Among 10 crystals of space group P3m1, one with a minimum direct gap of 1.29 eV, within 0.10 eV, is sought. Calculations use LAK in VASP, one candidate per run. Structural relaxation was done separately, with PBEsol, before these runs.

Candidates and their mean atomic mass, known beforehand:

```
candidate   mean atomic mass (u)
Cd5HgS6                    79.58
CsRbTiF6                   42.25
Cd5HgTeSe5                107.09
HfSiGe2                    87.96
Cd5HgTe6                  127.35
ScBN2                      20.95
SiC                        20.05
Cd5HgSe6                  103.04
MgGePN                     35.48
Ga3SbAs2                   80.13
```

For crystals of space group P3m1, earlier results link a higher mean atomic mass to a smaller minimum direct gap in most cases. This trend guides which candidate comes next.

The first candidate is SiC, with a minimum direct gap of 4.01 eV. The value is too high. Cd5HgS6, whose mean atomic mass is higher at 79.58 u, gives 1.40 eV. Estimating linearly, the target corresponds to a mean atomic mass of about 82.09 u. Ga3SbAs2, at 80.13 u, is run next and gives 0.24 eV. The results and the guiding rule place the required mean atomic mass between 79.58 u and 80.13 u, for a target of 1.29 eV. No remaining candidate has a mean atomic mass in that range, so the search ends here. The nearest value obtained was 1.40 eV, for Cd5HgS6.